Among crystals of three elements: finding a crystal with a given mean nearest-neighbour distance

The question was which of 10 crystals of three elements had a mean nearest-neighbour distance of 2.105 Å, within 0.020 Å. We calculated the mean nearest-neighbour distance one candidate at a time, with r2SCAN+D3(BJ)-ATM in the unnamed plane-wave code. The mean atomic mass was already known for every candidate. It is listed below.

```
candidate	structure	mean atomic mass (u)
LiTaS3	R3c	56.81
Hg2TeSe	P-4m2	151.94
GaInTe3	Cmc2_1	113.47
ZrHfO4	Pmmn	55.62
TaNbS5	P1	62.02
CaTiO3	R-3	27.19
In2TeS	P3m1	97.32
GaIn4P5	R3m	68.39
Ga2SeS2	P-3m1	56.51
MgZn3Se4	P3m1	67.04
```

The choice followed earlier results for crystals of three elements. In these, the mean nearest-neighbour distance was mostly larger where the mean atomic mass was higher.

TaNbS5 was calculated first. The mean nearest-neighbour distance was 2.383 Å.

Too high. The next candidate needed a lower mean atomic mass. CaTiO3 had 27.19 u and gave 1.957 Å.

This was too low. We picked ZrHfO4, with a higher mean atomic mass of 55.62 u. The result was 2.066 Å.

Too low. The next candidate needed a higher mean atomic mass. LiTaS3 had 56.81 u and gave 2.362 Å.

The result was above the target. We chose Ga2SeS2, whose mean atomic mass was lower at 56.51 u. It gave 2.286 Å.

The search ended without a match. The results so far and the search rule put the wanted mean atomic mass between 55.62 u and 56.51 u. No untried candidate lay in that range. The closest result was that of ZrHfO4, at 2.066 Å.